Problem: which of 10 crystals that contain selenium has a band gap of 0.44 eV, within 0.05 eV? The band gap is calculated with WC in GPAW, one candidate at a time. The crystal structures were relaxed beforehand with another method, HSE06.

Known in advance is the mean atomic mass of every candidate:

| candidate | structure | mean atomic mass (u) |
|---|---|---|
| SnPbTeSe | Pm | 133.1 |
| Al2CuAuSe4 | I-4 | 78.8 |
| Mg2ZnCdSe4 | I-42m | 67.8 |
| Pb8TeSe3S4 | Pm | 134.4 |
| Ga2Ag2TeSe3 | C2 | 90.0 |
| MgSe | P4_2/mnm | 51.6 |
| Ga2TeSe2 | P1 | 85.0 |
| Pb2SeS | R-3m | 131.4 |
| Cd4TeSeS2 | Cm | 90.0 |
| CdSe | zinc blende | 95.7 |

To choose the next candidate, use the trend seen earlier for crystals that contain selenium: those with a higher mean atomic mass mostly have a smaller band gap. For Pb8TeSe3S4, the first candidate, the calculation gives 0.28 eV. Below the target: a lower mean atomic mass is needed, and Pb2SeS, at 131.4 u, gives 0.32 eV. Too low. Next is CdSe, chosen for its lower mean atomic mass of 95.7 u, and it gives 0.42 eV. The search therefore ends here, after three runs, with the crystal that reaches 0.44 eV.